Our goal is a minimum direct gap of 1.36 eV, within 0.04 eV, among 8 crystals that contain antimony. We compute the minimum direct gap of one candidate after another with PBE+D3(BJ) in GPAW with local orbitals.

The mean atomic mass is known for all candidates. The table collects it.

| candidate | structure | mean atomic mass (u) |
|---|---|---|
| Sb2Te2S | R3m | 106.2 |
| BiSb3Te2Se4 | Pm | 114.5 |
| SbSeI | Pnma | 109.2 |
| Bi2Sb2Te2SeS3 | Pm | 109.2 |
| BiSbTe3 | Pmc2_1 | 142.7 |
| NaSbI2Cl2 | P3m1 | 78.2 |
| Bi4Sb2Te9 | Cm | 148.5 |
| BiSbTeSe2 | C2/m | 123.3 |

The choice follows a trend seen in earlier results for crystals that contain antimony. Those with a higher mean atomic mass mostly have a smaller minimum direct gap.

For BiSbTeSe2, our first candidate, the minimum direct gap is 0.27 eV. That is too low, so we turn to a crystal with a lower mean atomic mass: NaSbI2Cl2, with 78.2 u. It gives 1.35 eV. That value matches the target, 1.36 eV, and the search ends after two runs.